Crystals that contain aluminium with a chosen elastic constant C13

This entry searches 11 crystals that contain aluminium for one with an elastic constant C13 of 96 GPa, within 3 GPa. Each candidate is calculated in turn with PET-MAD-S 1.6 in UPET.

The table below lists the formation energy of each candidate, taken from earlier calculations.

\begin{tabular}{lr}
\hline
candidate & formation energy (eV/atom) \\
\hline
InAlN2 (P4/mmm) & -0.4353 \\
Al4In4SbAs3P4 (R3m) & -0.4574 \\
Al2Ga2SbAs3 (P3m1) & -0.4373 \\
Zr4AlSiN2 (P-6m2) & -1.2420 \\
Al4GaSb5 (I-4) & -0.2552 \\
AlGa2InSb4 (R3m) & -0.2263 \\
AlGa5As2P4 (P3m1) & -0.3563 \\
Al4Sb3As (R3m) & -0.3203 \\
Al5As2P2N (R3m) & -0.6144 \\
Al4GaN5 (R-3m) & -1.2251 \\
AlGa4BiN6 (P3m1) & -0.4937 \\
\hline
\end{tabular}

The choice here is guided by earlier results for crystals that contain aluminium, where a higher formation energy has mostly come with a lower elastic constant C13. The search starts with AlGa2InSb4, which gives 25 GPa. Since the result is below the target, a crystal with a lower formation energy comes next. Al5As2P2N, at -0.6144 eV/atom, gives 43 GPa. To bring the value up, a crystal with a lower formation energy is needed. Al4GaN5, with a formation energy of -1.2251 eV/atom, gives 57 GPa. The value falls short, so the search turns to Zr4AlSiN2, whose formation energy is lower at -1.2420 eV/atom. Its result is 95 GPa. So this is the crystal in question, and the search stops after four runs.